The goal here is to find the share of N replaced by C at which YSc4N5 (C2/m) has a distance to the site's neighbours of 2.3324 Å, within 0.0020 Å. We answer this with PBE, using the unnamed code. You may choose only among 0, 4, 6.67 and 10 %, since no other settings can be run.

At 10 %, the first run gives a value of 2.3443 Å.

The first run was made at an extreme setting, and the result was above the target. This leaves settings on one side only. We therefore try 4 % next and obtain 2.3329 Å.

This meets the tolerance, and the search finishes.